At what pressure does CdPbTeSe (R3m) reach a density of 8.114 g/cm³, within 0.030 g/cm³? To find out, I run calculations with r2SCAN in VASP 6.6.1. Runs are possible only at the following settings: 0, 1.5, 3, 4.5 and 6 GPa.

At 0 GPa the result is 7.619 g/cm³.

So far the result is too low. It is known that pressure raises the density. That points to 3 GPa as the next setting, and it gives 8.009 g/cm³.

A straight line through the last two runs reaches the target at about 3.8 GPa. The nearest available setting is 4.5 GPa, which gives 8.181 g/cm³.

The available settings do not allow a result within the tolerance of the target. The two neighbours 3 GPa and 4.5 GPa bracket the target of 8.114 g/cm³, but both miss it. The better of them is 4.5 GPa, with 8.181 g/cm³. Drawing a straight line between their results, the target is reached at about 3.9 GPa.